# Finding a crystal with the wanted band gap among crystals of space group Imm2 that contain nitrogen

Using PBE+D3 in CP2K, I went through 10 crystals of space group Imm2 that contain nitrogen one at a time to find one with a band gap of 0.517 eV, allowing 0.100 eV.

The mean nearest-neighbour distance of each candidate was already known from earlier calculations:

```
candidate,mean nearest-neighbour distance (Å)
Ge2N2O,1.81
Al3As2N,2.10
Ga3As2N,2.15
Ga2InN3,2.00
In3As2N,2.36
Al2Ga3Sb3N2,2.18
B3PN2,1.65
In2B3N5,1.70
AlB3N4,1.50
Ga2BiN3,2.03
```

For crystals of space group Imm2 that contain nitrogen, a larger mean nearest-neighbour distance had mostly gone with a smaller band gap in earlier results. I chose candidates with that in mind.

I started with Ge2N2O, which gave 2.595 eV.

That was too high, so I took a crystal with a larger mean nearest-neighbour distance next: In3As2N, with a mean nearest-neighbour distance of 2.36 Å. It gave 0.000 eV.

Joining the last two results with a straight line gave about 2.25 Å for the mean nearest-neighbour distance needed. I picked Al2Ga3Sb3N2 (2.18 Å), the nearest one left, and got 0.000 eV.

Since the value was too low, I went for Ga2BiN3, with a smaller mean nearest-neighbour distance of 2.03 Å. It came out at 0.000 eV.

That was too low, so I took a crystal with a smaller mean nearest-neighbour distance next: Ga2InN3, with a mean nearest-neighbour distance of 2.00 Å. It gave 0.584 eV.

The result was within the tolerance, so the search among the crystals ended here after five runs.